Which of 10 crystals of space group P-43m that contain oxygen has a density of 3.3 g/cm³, within 0.2 g/cm³? The density is calculated with PET-OMat-S in UPET 0.3.1, one candidate at a time. The mean atomic mass of each candidate is already known and is listed below.

```
candidate  mean atomic mass (u)
MgZn3O4                      36
Hf3TiO8                      59
CrReO4                       50
Mg3ZnO4                      25
Hf3SnO8                      65
Zn4Te3O                      83
NaLi7O4                      11
ZrHf3O8                      63
ZnCd3O4                      58
Zn4TeO3                      55
```

Among crystals of space group P-43m that contain oxygen, a higher mean atomic mass has mostly gone with a higher density in earlier results, and the search uses this as a guide.

The search begins with MgZn3O4. Its density is 4.8 g/cm³. The result exceeds the target. The next candidate therefore has a lower mean atomic mass: Mg3ZnO4 (25 u), which gives 3.4 g/cm³. The crystal matches the target value 3.3 g/cm³ within the tolerance, which ends the search.